Picking one of the crystals that contain copper by its density

We search 11 crystals that contain copper for a density of 16.9 g/cm³. The tolerance is 0.5 g/cm³. Candidates are calculated one at a time with r2SCAN in the unnamed plane-wave code.

Each candidate's mean atomic mass is known in advance, as follows:

```
candidate        structure  mean atomic mass (u)
Cu2GeTeS2             Imm2                    65
CuPtIrRu              P4mm                   138
Al2CuRu             P4/mmm                    55
Ca3Cu2Cl2O4         I4/mmm                    35
Al2CuAgS4            I-42m                    44
Sr2FeCuSO3          P4/nmm                    47
Ta2CuIr             I4/mmm                   154
Cd2Cu4Si2Te3Se5         Cm                    82
Cu3Sn             P6_3/mmc                    77
AlCu             CsCl type                    45
CoCu2Ag               P3m1                    73
```

We know something from earlier results. In crystals that contain copper, the density is mostly higher when the mean atomic mass is higher. The search uses this.

First candidate: Sr2FeCuSO3, with a density of 5.2 g/cm³. The last result is too low. So the next candidate has a higher mean atomic mass: CuPtIrRu, at 138 u. It gives 16.7 g/cm³. This is the crystal we wanted. No further candidates are needed.